At which pressure the minimum direct gap of GaInSeS (P-6m2) reaches 0.47 eV, within 0.01 eV, is determined below by a series of LDA calculations in FLEUR. The calculations used structures previously relaxed with PBE+D3(BJ). The available runs are restricted to the settings 0, 2, 4 and 6 GPa.

The first run, at 4 GPa, gives 0.58 eV. The result lies above the target. To establish the direction, a second calculation is carried out at 0 GPa, which yields 0.43 eV. A straight line through the last two runs reaches the target at about 1.1 GPa. The nearest available setting is 2 GPa, which gives 0.47 eV. With this result the target of 0.47 eV is met within the tolerance, and the search ends.

The following table summarises every run in the order in which it was carried out.

| pressure (GPa) | minimum direct gap (eV) |
|---|---|
| 4 | 0.58 |
| 0 | 0.43 |
| 2 | 0.47 |